This section finds, by CHGNet 0.3.0 calculations in the chgnet package, the biaxial strain in the (0001) plane at which the density of LiLa2FeO6 (R-3) comes within 0.020 g/cm³ of 6.073 g/cm³. Calculations are available only at -2.4, -1.2, 0, +1.2 and +2.4 %.

At 0 %, the calculation yields 6.157 g/cm³.

The result is too high. The next setting, +1.2 %, was taken on the side indicated by the fact that stretching a crystal usually lowers its density. It gave 6.078 g/cm³.

The deviation from the target 6.073 g/cm³ is within the tolerance, so the search stops here.